Runs with PBEsol in the unnamed code search for the strain along [001] under uniaxial stress that brings the band gap of BaSrZr2O6 (Pmm2) to 3.305 eV, within 0.010 eV. Runs are possible only at -3, -1.5, 0, +1.5 and +3 %.

At 0 %, the first result is 3.244 eV. The value falls short of the target. To find the direction, a second run is made at +1.5 %. Result: 3.311 eV. Here the search ends, since the result is within the tolerance.